# Search among crystals that contain aluminium for a wanted minimum direct gap

The question was which of 10 crystals that contain aluminium would give a minimum direct gap of 1.11 eV, with a tolerance of 0.09 eV. Candidates were calculated one after the other with PBEsol in VASP 6.6.1.

The formation energy of each candidate was already known from earlier calculations and is listed below.

```
candidate           formation energy (eV/atom)
Al3Ga3As2P4 (Pmm2)                     -0.4407
Al2InP2N (Imm2)                        -0.5339
ZnAl6SiN8 (Pm)                         -1.3346
Al2Ga2AsN3 (Fmm2)                      -0.6462
TaAlO4 (P2_1)                          -2.9489
VAlO4 (P-42_1m)                        -2.5537
AlGa2As3 (P-4m2)                       -0.3510
Al4InAs3P2 (R3m)                       -0.4041
CaAl2Se4 (I-4)                         -1.1419
Al5Ga3N8 (Cm)                          -1.1802
```

Earlier results for crystals that contain aluminium showed that those with a higher formation energy mostly had a smaller minimum direct gap, and this guided the choice of candidates.

First, Al5Ga3N8 was calculated, giving a minimum direct gap of 3.21 eV. Since the value was too high, the next candidate had a higher formation energy. This was AlGa2As3, with a formation energy of -0.3510 eV/atom, and it gave 0.75 eV. Drawing a straight line through the last two results gave a formation energy of about -0.4723 eV/atom for the target. We chose Al3Ga3As2P4, whose formation energy of -0.4407 eV/atom was nearest among those left, and obtained 1.39 eV. The result was above the target, and we moved to a higher formation energy with Al4InAs3P2 (-0.4041 eV/atom), which gave 1.13 eV. With this result close enough to 1.11 eV, the search among the crystals was complete.